## Searching crystals of four elements for a target mean nearest-neighbour distance

The question is which of 10 crystals of four elements reaches a mean nearest-neighbour distance of 2.59 Å, with a tolerance of 0.02 Å. PBE calculations in the unnamed plane-wave code test one candidate at a time. Known for all candidates is the mean atomic mass, listed here:

\begin{tabular}{lr}
\hline
candidate & mean atomic mass (u) \\
\hline
BaCdSeO (Pm) & 86.2 \\
BaSrPb2O6 (P4/mmm) & 73.5 \\
Mg2CuGeO4 (R3m) & 31.1 \\
TiNb2CrN4 (P2/m) & 42.7 \\
Mg2Cd4Se5S (P3m1) & 77.1 \\
Ca2TaBiO6 (P4/mmm) & 56.6 \\
Cr3AlCd2S8 (R-3m) & 47.4 \\
La3Mg3GaTl2 (P-6) & 107.6 \\
CdCu2SnO4 (P-3m1) & 52.8 \\
MgZn2Ge3O6 (P3m1) & 39.1 \\
\hline
\end{tabular}

Among crystals of four elements, a higher mean atomic mass mostly goes with a larger mean nearest-neighbour distance, according to earlier results. The choice of candidate follows this.

The first candidate is CdCu2SnO4, and its mean nearest-neighbour distance comes out as 1.92 Å. The value falls short, so the next candidate has a higher mean atomic mass: La3Mg3GaTl2 (107.6 u), giving 3.08 Å. Linear estimate from the last two results: a mean atomic mass of about 84.5 u. The closest remaining candidate is BaCdSeO, at 86.2 u, giving 2.44 Å. Going by the results so far and the rule that guided the search, the wanted crystal should have a mean atomic mass between 86.2 u and 107.6 u. None of the untried candidates lies in that range, so the search ends here. The closest result came from BaCdSeO, with 2.44 Å.